CsPbCl3 (cubic perovskite): adjusting the isotropic strain to set the band gap

The question is at which isotropic strain the band gap of CsPbCl3 (cubic perovskite) reaches 1.67 eV, within 0.02 eV. I answered it with PBEsol calculations in the unnamed code. Calculations can only be done at -3, -2.4, -1.8, -1.2, -0.6 and 0 %.

The first run is at 0 % and gives 1.83 eV. The opening run was at the limit of the settings and gave too high a value. All other settings are therefore on the same side, and −1.8 % came next. It returned 1.57 eV. From the last two runs, a linear estimate lands at about −1.11 %. At −1.2 %, the closest setting available, the result is 1.66 eV. With this result inside the tolerance, the search is complete after three runs.